Screening crystals of space group P2_1/m for a target band gap

Target band gap 0.478 eV, tolerance 0.100 eV, among 9 crystals of space group P2_1/m. Calculations one candidate at a time, PBE+rVV10L in VASP. The structures used here were first relaxed with PBE+D3(BJ).

Candidates with their known mean atomic mass:

```
candidate  mean atomic mass (u)
Ta2O5                        63
CdSnO2                       66
MoTe2                       117
W2SeS3                       90
ZnSnO2                       54
Nb2O5                        38
V2O5                         26
PtSeS                       102
SnSeS                        77
```

Among crystals of space group P2_1/m, those with a higher mean atomic mass have mostly had a smaller band gap in earlier results. The choice follows this trend.

The first candidate, ZnSnO2, gives 0.893 eV. The result is too high. The next candidate is CdSnO2, with a higher mean atomic mass of 66 u. It gives 0.470 eV. This crystal is the one sought. Search complete.